Finding the biaxial strain in the (10-10) plane that gives ZrN (NiAs type) a target volume per atom

This workflow looks for the biaxial strain in the (10-10) plane that brings the volume per atom of ZrN (NiAs type) to 12.53 Å³, with a tolerance of 0.02 Å³. The calculations use PBE in VASP 6.6.1. The set of settings for which runs can be carried out is fixed to 0, +0.75, +1.5 and +2.25 %.

Starting at 0 %, the calculation returns 12.14 Å³. Because stretching a crystal usually gives it more volume, and the value so far is too low, the workflow moves to +1.5 %. This run gives 12.40 Å³. A linear estimate from the last two results places the target near +2.25 %. The next run is therefore at +2.25 %, the closest setting available, and it gives 12.53 Å³. With this result inside the tolerance, the workflow stops, having used three runs in total.